The question is simple to state: what pressure gives LiCl (rock salt) a volume per atom of 15.18 Å³, to within 0.10 Å³? Calculations with PBE in Quantum ESPRESSO 7.5 provide the answer. The settings at which I am able to carry out runs are 0, 2.5, 5 and 7.5 GPa.

At 0 GPa the calculation gives 17.07 Å³. My result is too high at this point. Since pressure lowers the volume per atom, the next setting should be 2.5 GPa. It gives 15.95 Å³. Fitting a straight line through the two latest runs, I estimate 4.2 GPa. At 5 GPa, the closest setting available, the value is 15.12 Å³. That meets the tolerance, and the search is complete.